## Finding the biaxial strain in the (0001) plane that gives Ga4SeS3 (P3m1) a target mean nearest-neighbour distance

At which biaxial strain in the (0001) plane does the mean nearest-neighbour distance of Ga4SeS3 (P3m1) reach 2.3821 Å, within 0.0007 Å? Answered by r2SCAN+D3(BJ) calculations in GPAW. Only 0, +0.5, +1 and +1.5 % are available as settings.

Beginning at 0 %: 2.3669 Å. Stretching a crystal usually moves its atoms apart. With the value too low, this points to +0.5 %, which gives 2.3720 Å. By a linear estimate the target lies at about +1.49 %. Next run at +1.5 %, the nearest setting: 2.3817 Å. This lies within tolerance. No further runs are needed.